Searching crystals of space group P3m1 for a target estimated Vickers hardness

Which of 16 crystals of space group P3m1 has an estimated Vickers hardness of 8.2 GPa, within 0.4 GPa? The estimated Vickers hardness is calculated for one candidate at a time. The calculations use PET-OMat-S in UPET.

Earlier calculations give the mean nearest-neighbour distance of each candidate. The table lists them.

| candidate | mean nearest-neighbour distance (Å) |
|---|---|
| GaB5As3P3 | 2.05 |
| Al4Ga4Sb5As3 | 2.58 |
| Ga3InSb2As2 | 2.60 |
| AlIn2Sb2P | 2.62 |
| Al3Ga2InSb6 | 2.71 |
| Ga3As2N | 2.23 |
| AlGa2AsP2 | 2.40 |
| Ga5InAs6 | 2.50 |
| InAlN2 | 1.97 |
| Si2SnC3 | 1.93 |
| In6AsP5 | 2.59 |
| Si2Ge3Sn | 2.47 |
| Si4GeC | 2.14 |
| In3P2N | 2.38 |
| Al2SbAs | 2.55 |
| Al2AsP | 2.41 |

Earlier results cover crystals of space group P3m1. In them, the estimated Vickers hardness is mostly lower where the mean nearest-neighbour distance is larger. This helps decide which candidate to try. The first calculation is for Si2SnC3. It gives an estimated Vickers hardness of 19.6 GPa. This lies above the target. A larger mean nearest-neighbour distance should help. Al4Ga4Sb5As3 is taken next, with a mean nearest-neighbour distance of 2.58 Å. The result is 4.6 GPa. A linear estimate points to a mean nearest-neighbour distance of roughly 2.42 Å. Of the remaining crystals, Al2AsP is closest, with 2.41 Å. The calculation gives 6.5 GPa. A straight line through the last two results puts the target at a mean nearest-neighbour distance of about 2.26 Å. Among the crystals left, Ga3As2N comes nearest, at 2.23 Å. It gives 5.4 GPa. Against the rule of thumb, Ga3As2N moved the result away from the target. The mean nearest-neighbour distance is not the only factor. The search continues. To raise the result, a candidate with a smaller mean nearest-neighbour distance is selected, namely GaB5As3P3 (2.05 Å). It yields 13.2 GPa. Use a straight line through the two latest results. It suggests a mean nearest-neighbour distance of about 2.17 Å. The nearest candidate left is Si4GeC, at 2.14 Å. It gives 8.4 GPa. This crystal meets the target of 8.2 GPa. The search is complete.